## Finding the biaxial strain in the (010) plane that gives PbZrO3 (Amm2) a target volume per atom

At which biaxial strain in the (010) plane does the volume per atom of PbZrO3 (Amm2) reach 14.369 Å³, within 0.020 Å³? This is answered here by calculations with PBEsol in Quantum ESPRESSO. For reference, the available settings are -1, -0.5, 0, +0.5 and +1 %, and no others.

Starting at 0 %, the calculation gives 14.463 Å³.

It is known that stretching a crystal usually gives it more volume. With the current value too high, the next setting to try is −0.5 %, which yields 14.376 Å³. With this, the target of 14.369 Å³ is reached within the tolerance, and no further runs are needed.